**Volume per atom as a selection criterion for crystals that contain sodium**

The 11 crystals that contain sodium considered here are calculated one at a time with PET-OMAD-S in UPET, until one gives a volume per atom of 11.846 Å³ within 0.800 Å³.

Each candidate's mean atomic mass, known beforehand, is given in the table below.

| candidate | structure | mean atomic mass (u) |
|---|---|---|
| NaLaTi2O6 | P4/mmm | 35 |
| NaLaHfSnO6 | I-4 | 56 |
| NaAg2BiTe4 | I-42m | 120 |
| Na4I3Cl | Pm-3m | 64 |
| Na3AsSe4 | I-43m | 57 |
| KNa3Mg4Sb4 | I4mm | 58 |
| NaAgCl2 | P4/mmm | 50 |
| NaBiS2 | Cmmm | 74 |
| Na2BrCl | Amm2 | 40 |
| Na2La2Si3O10 | I4/mmm | 33 |
| NaBiS2 | I4_1/amd | 74 |

In earlier results for crystals that contain sodium, those with a higher mean atomic mass have mostly shown a larger volume per atom. The search makes use of this.

Na4I3Cl is taken first. Its volume per atom is 30.600 Å³. With the result above the target, Na2La2Si3O10 follows, having a mean atomic mass of 33 u, which is lower. Its result is 10.800 Å³. A straight line through the last two results puts the target at a mean atomic mass of about 35 u. Of the candidates left, NaLaTi2O6 comes nearest (35 u), and it gives 11.631 Å³. The result falls within the tolerance of the target, so this is the crystal being sought.